## Matching a target minimum direct gap within crystals of space group I4_1/amd

Using HSE06@PBE in GPAW, the minimum direct gap was computed candidate by candidate to find, among 16 crystals of space group I4_1/amd, one at 2.1 eV within 0.3 eV. The crystal structures had been relaxed with r2SCAN before these calculations.

The previously known mean atomic mass of the candidates is tabulated below.

| candidate | mean atomic mass (u) |
|---|---|
| AuF | 107.98 |
| LiInO2 | 38.44 |
| LiInSe2 | 69.93 |
| YPO4 | 30.65 |
| CsReO4 | 63.85 |
| Ag2PbO2 | 90.99 |
| SrAg2O2 | 67.07 |
| LiAlO2 | 16.48 |
| CaZnO2 | 34.36 |
| HfSiO4 | 45.10 |
| YAsO4 | 37.97 |
| LuPO4 | 44.99 |
| SnO2 | 50.24 |
| HfO2 | 70.16 |
| SiGe2 | 57.78 |
| LiLuO2 | 53.48 |

For crystals of space group I4_1/amd, earlier results indicated that the minimum direct gap was mostly smaller when the mean atomic mass was higher. The choice of candidates followed this trend.

For LuPO4, calculated first, the minimum direct gap came out as 8.0 eV.

As the result was too high, Ag2PbO2 followed, with a higher mean atomic mass of 90.99 u. It gave 2.2 eV.

The search among crystals ended here, as this candidate matched the target within the tolerance.